Which of 11 crystals that contain sulfur has a shear modulus of 12.17 GPa, within 0.80 GPa? The shear modulus is calculated for one candidate at a time, with PET-MAD-S 1.6+D3(BJ) in UPET 0.3.1. The formation energy of each candidate, known from earlier calculations, is listed in the following table.

```
candidate,formation energy (eV/atom)
IrPS (Pmn2_1),-0.8903
Ga2In2Se3S (P3m1),-0.6665
Zn2GeSe2S2 (Fmm2),-0.7114
Ga12Te9SeS2 (P31m),-0.4865
Ga2In4Se5S (Cm),-0.6831
Mo4TeSe4S3 (Cm),-0.7962
Ca2ZrHfS6 (R3),-2.0889
ZnS (zinc blende),-1.0605
In8Te2Se3S3 (P3m1),-0.6264
Hg4Se3S (Pm),-0.2479
In4SeS3 (Pm),-0.7336
```

For crystals that contain sulfur, earlier results indicate that the shear modulus mostly falls as the formation energy rises. Candidates were therefore chosen on this basis. The first candidate is IrPS, and its shear modulus comes out as 112.52 GPa. Since the value is too high, a candidate with a higher formation energy is chosen. Hg4Se3S (−0.2479 eV/atom) gives 12.58 GPa. The target 12.17 GPa is thereby met, so this crystal was taken as the one looked for.